Search over share of Pd replaced by Pt for PdSeS (P2_1/c). Goal: lattice parameter b = 8.30 Å within 0.03 Å. Runs: PBEsol, VASP. Runs are available only at 0, 25, 50, 75 and 100 %.

Initial setting 0 %, result 7.68 Å. Result of the first run is below the target. That run already sat at the limit of the range, so the search can only move one way. 25 % gives 7.87 Å. A line through the last two results gives about 82 %. Nearest setting is 75 %, result 8.20 Å. Estimate by straight line: 90 %. Next run at 100 %: 8.29 Å. This is within the tolerance around the target of 8.30 Å, so the search ends here after four runs.